## AlNi2Ag (F-43m): solving for the pressure at a wanted mean nearest-neighbour distance

Calculations with PBEsol in GPAW 26.7.0 were used to find the pressure at which the mean nearest-neighbour distance of AlNi2Ag (F-43m) is 2.494 Å, within 0.003 Å. There are no runs outside 0, 3, 6 and 12 GPa, so intermediate settings cannot be checked.

Starting at 0 GPa gives 2.546 Å. The value so far is too high. Since pressure usually brings the atoms closer together, the next setting to try is 3 GPa, which gives 2.531 Å. From a linear estimate the target lies at about 10.4 GPa, so next is 12 GPa, the closest available. It gives 2.494 Å. That is close enough to 2.494 Å to be within the tolerance, so no further runs are needed.